One at a time, 10 crystals that contain selenium are examined with PBE in FLEUR to find a crystal whose effective electron mass comes to 0.065 mₑ, within 0.010 mₑ. The crystal structures used here had previously been relaxed with PBEsol. Previous calculations have established the band gap of all the candidates, which are summarised in the table below.

| candidate | structure | band gap (eV) |
|---|---|---|
| Zn2HgSeS2 | P3m1 | 0.6 |
| SrLi4Se2Br2 | P4/mmm | 2.7 |
| MgPbSe2 | R-3m | 0.7 |
| MgAlSe2I | P2/m | 1.1 |
| RbAu3Se2 | P-3m1 | 1.1 |
| CaSe | rock salt | 2.0 |
| ZnSe | wurtzite | 1.4 |
| CdSe | zinc blende | 0.6 |
| NaBiTeSe | R3m | 1.2 |
| SrSe | rock salt | 2.2 |

Earlier results for crystals that contain selenium show that those with a larger band gap mostly also have a larger effective electron mass, and this guides the choice among the candidates.

For RbAu3Se2, the first crystal examined, the result is 0.308 mₑ.

The result exceeds the target, and the search turns to a smaller band gap. The choice is CdSe, at 0.6 eV, which yields 0.060 mₑ.

This is the crystal the search was meant to find, and it took two runs to reach it.